## TiGa (P4/mmm): determination of the biaxial strain in the (001) plane required for a specified volume per atom

This memo sets out a search for the biaxial strain in the (001) plane giving TiGa (P4/mmm) a volume per atom of 14.69 Å³ within 0.04 Å³, using PBEsol calculations in Quantum ESPRESSO. Only the settings -2.4, -1.2, 0, +1.2 and +2.4 % are available for calculation.

The initial run was made at 0 % and gave 15.08 Å³.
The result stands too high, and stretching a crystal usually gives it more volume. On that basis -1.2 % is chosen next and gives 14.88 Å³.
The last two runs, joined by a straight line, point to about -2.3 %. The run at -2.4 %, the nearest available, gives 14.71 Å³.
The result is within tolerance of the target of 14.69 Å³, and the search closes here.